Among 10 crystals that contain gold, I looked for one with a density of 13.2 g/cm³ to within 0.3 g/cm³. The calculations were done with LDA in VASP 6.6.1, one candidate at a time. We already know the mean atomic mass of all the candidates. They are listed here:

| candidate | structure | mean atomic mass (u) |
|---|---|---|
| AlAu | P2_1/m | 112 |
| NbAu2 | P6/mmm | 162 |
| GaAu | Pnma | 133 |
| CuAu | R-3m | 130 |
| AgAu | WC type | 152 |
| ScAu3 | Fm-3m | 159 |
| NaAu2 | R-3m | 139 |
| AuSb3 | Im-3m | 141 |
| InAu3 | P-6m2 | 176 |
| KAuF3 | cubic perovskite | 59 |

Earlier results for crystals that contain gold show that those with a higher mean atomic mass mostly have a higher density, so I used that to guide the choice.

1. Starting with ScAu3, the result was 15.3 g/cm³.
2. That is too high, so the next candidate has a lower mean atomic mass: NaAu2, with 139 u. It gave 13.4 g/cm³.

Since that is close enough to 13.2 g/cm³, this crystal is the one the search was meant to find, and the search ends after two runs.